We searched for the biaxial strain in the (001) plane at which TiBrN (Pmmn) had an in-plane stress of 3.364 GPa, allowing a deviation of 0.300 GPa. All runs used PBE+D3(BJ) in VASP. We could only run calculations at -1.5, -0.75, +0.75 and +1.5 %, so we limited the search to these settings.

At +0.75 %, the first calculation gave 1.683 GPa. We were too low at this stage. Since more stretching needs more tensile stress, we moved to +1.5 %, on the side that should correct this. That run gave 3.290 GPa. This was within the tolerance, so the search stopped here.